# Tuning the lattice parameter b of TiVSi2 (Cmmm) by pressure

This entry determines the pressure at which the lattice parameter b of TiVSi2 (Cmmm) reaches 4.0390 Å, within 0.0100 Å, using PET-MAD-S 1.6 calculations in UPET. Of all possible settings, only 0, 4, 8 and 12 GPa are covered by calculations.

Starting at 4 GPa yields 4.1175 Å.

Given that pressure usually shortens the lattice parameters, and that the present result is too high, the search continues with 12 GPa. The value there is 4.0167 Å.

The target now lies between the results at 4 GPa and 12 GPa, so the next run is at 8 GPa, between them. It gives 4.0648 Å.

The target of 4.0390 Å lies between the results for the neighbouring settings 8 GPa and 12 GPa, but neither result is within the tolerance. The closest is 12 GPa, with 4.0167 Å. A straight line between the two results reaches the target at about 10.1 GPa.